The question here is which pressure gives SiGe2 (Imm2) a maximum zone-centre phonon frequency without LO shift of 446.71 cm⁻¹, to within 2.00 cm⁻¹. Calculations with PBEsol, run in GPAW, are used to answer it. We can perform runs at 0, 2, 4 and 8 GPa, but at no other settings.

Starting at 2 GPa, the result is 415.62 cm⁻¹. A second run at 0 GPa is needed, as the value is too low and one point alone cannot show which way to go. It yields 404.02 cm⁻¹. Assuming a straight-line dependence through the last two runs, the target would be met at about 7.4 GPa. At 8 GPa, the nearest available setting, the result is 445.73 cm⁻¹. That is within the tolerance, and no further run is needed.